To find the biaxial strain in the (10-10) plane that brings the density of SiC (P3m1) to 3.21 g/cm³, within a tolerance of 0.01 g/cm³, a sequence of PBE calculations was run with VASP. It should be kept in mind that the available settings are limited to -1.5, -0.75, 0, +0.75 and +1.5 %.

The search begins at 0 %, where the result is 3.17 g/cm³. The result so far was too low, and since stretching a crystal usually lowers its density, the next run used -1.5 %, which gave 3.25 g/cm³.

The last two results, joined by a straight line, point to a setting of about -0.75 %. The nearest one, -0.75 %, gives 3.21 g/cm³. This lies within the tolerance, and the search ended there.